Elastic constant C11 screening of crystals that contain sodium

We search 14 crystals that contain sodium for an elastic constant C11 of 435.0 GPa within 8.0 GPa, running MACE-MPA-0 in MACE on one candidate after another. Earlier calculations supply the formation energy for every candidate. The table collects these values.

| candidate | formation energy (eV/atom) |
|---|---|
| Na4RhO4 (I4/m) | −1.31 |
| Na5Au3O4 (I4/mmm) | −0.97 |
| NaScTa2O6 (Fm-3m) | −2.64 |
| Na2Li4InSb (R-3m) | −0.35 |
| Na2BrCl (P4/mmm) | −1.65 |
| BaNa2S2 (P-3m1) | −1.48 |
| NaH (rock salt) | −0.26 |
| NaAu3O2 (P-3m1) | −0.31 |
| Na2SnBiAsS6 (P3) | −0.55 |
| NaTe2O6 (Fd-3m) | −1.25 |
| NaRu2BiO6 (P4/mmm) | −1.16 |
| NaGaSe2 (I-42d) | −0.87 |
| Na4PtO4 (I4/m) | −1.30 |
| Cs2K3NaTeO2 (P-4m2) | −1.06 |

Among crystals that contain sodium, those with a higher formation energy mostly have a lower elastic constant C11, according to earlier results. We use this to choose the next candidate.

We start with Na5Au3O4, which gives 77.9 GPa. The result falls short of the target. We move to a lower formation energy and take NaScTa2O6 (−2.64 eV/atom), which yields 434.1 GPa. The result lies within the tolerance, so this is the crystal we look for, found after two runs.